Target density of HfGaAu (P-6m2): determination of the required biaxial strain in the (0001) plane

For HfGaAu (P-6m2), the biaxial strain in the (0001) plane giving a density of 12.75 g/cm³ within 0.04 g/cm³ is located with PBE calculations in GPAW. Results can be obtained at 0, +1.5, +3 and +4.5 % and at no intermediate or additional settings.

A first run is made at 0 %, giving 13.48 g/cm³. It is known that stretching a crystal usually lowers its density. With the current value too high, +3 % was therefore chosen next, and 13.01 g/cm³ was obtained. A linear estimate from the last two runs puts the target near +4.7 %. At +4.5 %, the closest setting available, 12.77 g/cm³ is obtained. The target of 12.75 g/cm³ is thus met within the tolerance, and the search is concluded after three runs.